Finding the strain along [001] under uniaxial stress that gives GeSnO4 (I-4m2) a target volume per atom

We want the volume per atom of GeSnO4 (I-4m2) to come to 12.19 Å³, give or take 0.01 Å³, and we look for the strain along [001] under uniaxial stress that does this. Each run is a PET-OMAD-S calculation in UPET. Only -1.2, 0, +1.2 and +2.4 % can be chosen as settings for a run.

Our first calculation is at −1.2 %. It gives 12.09 Å³.

The current value is too low, and since stretching a crystal usually gives it more volume, we choose 0 % for the next run. It yields 12.14 Å³.

A straight line through the last two runs reaches the target at about +1.2 %. The nearest setting available is +1.2 %, and it gives 12.19 Å³.

This matches the target of 12.19 Å³ within the tolerance, so the search stops after three runs.